Calculations with PBEsol in VASP 6.6.1 are used to find out at which biaxial strain in the (010) plane the volume per atom of ZnCd3Se4 (Cm) equals 26.27 Å³, within 0.05 Å³. Only the following settings are available for runs: -2, -1, 0, +1 and +2 %.

We begin at 0 % and obtain 26.70 Å³.

Our current result is too high. We know that stretching a crystal usually gives it more volume, and this tells us to move to -2 %. There the value is 26.24 Å³.

The value falls within the tolerance, so no further runs are needed. In all, the search took two runs.

For the exact value of 26.27 Å³, interpolation between the runs gives a setting of about -1.87 %.